The strain along [111] under uniaxial stress at which Ni3Si (Cu3Au type) attains a density of 8.07 g/cm³, within 0.01 g/cm³, is sought through calculations with PET-MAD-S 1.6 in UPET. Results are available solely for -1.6, -0.8, 0, +0.8 and +1.6 %.

The first run, at +0.8 %, gives 8.11 g/cm³.

It is known that stretching a crystal usually lowers its density. As the value obtained so far is too high, +1.6 % is chosen next and yields 8.07 g/cm³. As this lies within the tolerance, no further runs are needed. The search took two runs.